## Tuning the maximum zone-centre phonon frequency without LO shift of ScInN2 (P3m1) by biaxial strain in the (0001) plane

The task is to locate the biaxial strain in the (0001) plane for which the maximum zone-centre phonon frequency without LO shift of ScInN2 (P3m1) equals 565.3 cm⁻¹, with a tolerance of 2.0 cm⁻¹. All runs use PBEsol in the unnamed plane-wave code. Runs can be carried out at -3, -2, -1 and 0 %, and at no other settings.

At 0 %, the initial calculation yields 561.2 cm⁻¹.

Because the opening run at the extreme end of the range already produced a value below the target, the search could move in one direction only. At −1 % the result was 570.8 cm⁻¹.

The target 565.3 cm⁻¹ falls between the results for −1 % and 0 %, which are adjacent settings. Both miss the tolerance. Closest: 0 %, at 561.2 cm⁻¹. A straight line between the two results crosses the target near −0.4 %.